Which of these 14 crystals that contain sulfur has a minimum direct gap of 1.539 eV, within 0.090 eV? I calculated the minimum direct gap one candidate at a time with r2SCAN in VASP. All structures come from an earlier relaxation with PBE.

For reference, the mean atomic mass of each candidate, known beforehand:

```
candidate           mean atomic mass (u)
ScTaPb2S6 (Fm-3m)                  83.27
Zn4PbS5 (I-4m2)                    62.90
AlGaIn2S6 (Cm)                     51.87
Zn5TeSe2S2 (I-4m2)                 67.66
AlGaS3 (R-3)                       38.58
CuInS2 (I-42d)                     60.62
ZnS (wurtzite)                     48.72
BaBeS4 (P2_1/c)                    45.76
CdS (zinc blende)                  72.23
SnPb5Se2S4 (C2/m)                 120.07
Cd3HgSe2S2 (Pmm2)                  94.99
Al2Tl2SO3 (R-3m)                   67.85
MgS (R3m)                          28.18
Cd5TeSe2S2 (I-4m2)                 91.17
```

Earlier results for crystals that contain sulfur show that those with a higher mean atomic mass mostly have a smaller minimum direct gap. That guides which candidate to try.

Candidate 1 is ZnS, with a minimum direct gap of 2.635 eV.

The result is above the target, so the next candidate should have a higher mean atomic mass. CdS has 72.23 u and comes out at 1.493 eV.

This crystal fits the target of 1.539 eV. The search ends here.